Using PBEsol in CP2K 2026.2, I calculate the mean nearest-neighbour distance of 14 crystals that contain germanium one at a time until one gives 2.4849 Å within 0.0300 Å.

The table gives the known mean atomic mass of each candidate.

| candidate | structure | mean atomic mass (u) |
|---|---|---|
| TiNi2Ge | Pmmn | 59.47 |
| RuGe | CsCl type | 86.85 |
| Si5GeN8 | R-3m | 23.22 |
| ScGaGeO | R-3m | 50.83 |
| Si3Ge5Pb2 | C2 | 86.18 |
| Ti2Ni2Si3Ge | Pm | 46.25 |
| ZrSi4Ge4C | R3m | 50.61 |
| ScAlGeO | R-3m | 40.14 |
| Si9Ge2Sn | Cm | 43.06 |
| VGe3 | Pm-3n | 67.21 |
| Lu3GeN3O2 | Fmm2 | 74.62 |
| Ni2Ge | P6_3/mmc | 63.34 |
| GeO2 | P3_121 | 34.88 |
| Ni8Si7Ge | Pm | 46.17 |

I chose candidates with this in mind: among crystals that contain germanium, earlier results show that the mean nearest-neighbour distance is mostly larger where the mean atomic mass is higher.

1. I start with Ni8Si7Ge, whose mean nearest-neighbour distance comes out at 2.2773 Å.
2. That is too low, so I take a crystal with a higher mean atomic mass next: TiNi2Ge, with 59.47 u. It gives 2.4806 Å.

With this result, the search is complete. This is the crystal I was after.